Which of 13 crystals of space group R-3m that contain oxygen has a mean nearest-neighbour distance of 1.859 Å, within 0.010 Å? We answer this by calculating the mean nearest-neighbour distance of one candidate after another with MACE-MPA-0 in MACE. The mean atomic mass of each candidate is already known and is listed below.

| candidate | mean atomic mass (u) |
|---|---|
| ZnNiO2 | 39 |
| Mg6CdO7 | 26 |
| PrCuO2 | 59 |
| ScNbO2 | 42 |
| Zr3Hf2O10 | 53 |
| SiGeO4 | 27 |
| LiLuO2 | 53 |
| La4ZrHf3O14 | 64 |
| MgZr4O8 | 40 |
| NaTiO2 | 26 |
| Mg3CdO4 | 31 |
| Zr3NbO8 | 41 |
| Al3NO3 | 20 |

Earlier results for crystals of space group R-3m that contain oxygen link a higher mean atomic mass to a larger mean nearest-neighbour distance in most cases, and the candidates are chosen accordingly. For PrCuO2, the first candidate, the mean nearest-neighbour distance comes out as 1.969 Å. The value is too high. We therefore turn to Zr3Hf2O10, whose mean atomic mass is lower at 53 u, and obtain 2.205 Å. The result for Zr3Hf2O10 moved away from the target, against the rule of thumb, so the mean atomic mass is not the only factor. The search continues. Since the result exceeds the target, the next candidate has a lower mean atomic mass. This is Mg6CdO7 (26 u), which gives 2.145 Å. To lower the result, we select Al3NO3, with a lower mean atomic mass of 20 u. Its value is 1.862 Å. This crystal meets the target, and no further candidates are examined.